**Searching crystals of space group P4mm for a given density**

Which of these 10 crystals of space group P4mm reaches a density of 5.9 g/cm³, to within 0.2 g/cm³? Candidates were calculated one by one, PBEsol in VASP. Candidates with their known mean atomic mass:

| candidate | mean atomic mass (u) |
|---|---|
| ScAlInN3 | 38 |
| TaVSi3Ge | 65 |
| InAuTeSe | 130 |
| Na4Mn4As3P | 47 |
| Sr2NbGaN4 | 49 |
| Fe2Co2NiPt | 81 |
| ZnFeCuMo | 70 |
| Hf2Si2PCl | 80 |
| Al2CoPt3 | 116 |
| Hf3Nb3CN5 | 75 |

For crystals of space group P4mm, previous results show a trend: higher mean atomic mass, mostly higher density. The choice of candidates follows it.

Starting with ZnFeCuMo, the density comes out as 9.1 g/cm³.

That is above target. Next is ScAlInN3, with a lower mean atomic mass of 38 u. Result: 5.8 g/cm³.

That is close enough to 5.9 g/cm³ to be within the tolerance, so this crystal is the one sought.